**Solution: tuning the lattice parameter c of GaCdCuO3 (P3m1) through the pressure**

I want the pressure at which GaCdCuO3 (P3m1) has a lattice parameter c of 7.996 Å, to within 0.010 Å. To find it, I run AM05+U calculations in VASP. Runs are only possible at 0, 4, 8 and 12 GPa.

My first calculation is at 8 GPa, and the result is 7.919 Å.

0 GPa is the next setting I try, because the value is too low and pressure usually shortens the lattice parameters. It yields 8.101 Å.

I draw a straight line through the last two results. It meets the target near 4.6 GPa, so I run at 4 GPa, the closest setting, and get 8.001 Å.

The result lies within the tolerance, and I end the search.